### Finding the biaxial strain in the (0001) plane that gives V2Se3S (P3m1) a desired volume per atom

The question addressed here is at which biaxial strain in the (0001) plane the volume per atom of V2Se3S (P3m1) reaches 19.08 Å³, within 0.05 Å³, and it is answered by PBE+D3(BJ) calculations in GPAW. Calculations are available only at -2, -1, 0, +1 and +2 %, so the answer can be given only in terms of these settings.

The first run, at −1 %, gives 18.30 Å³. The present value is too low. Given that stretching a crystal usually gives it more volume, the appropriate step is towards 0 %, and the run at that setting returned 18.54 Å³. Drawing a straight line through the two most recent runs places the target at roughly +2.3 %, so the next run is made at the nearest available setting, +2 %, and gives 19.08 Å³. With this value inside the tolerance, the search is complete, having taken three runs in total.